Using PBEsol in the unnamed code, we look for the pressure that brings the lattice parameter c of RhO2 (rutile) to 3.0721 Å, within 0.0006 Å. Any answer must be taken from the settings that can actually be run, which are 0, 1.5, 3 and 6 GPa.

A first calculation at 0 GPa yields 3.0787 Å. So far the result is too high, and we know that pressure usually shortens the lattice parameters. That points to 1.5 GPa as the next setting. It gives 3.0754 Å. From a straight line through the last two runs, the target should lie near 3.0 GPa. A run at 3 GPa, the nearest setting on offer, gives 3.0723 Å. That is close enough to the target of 3.0721 Å, and the search stops after three runs.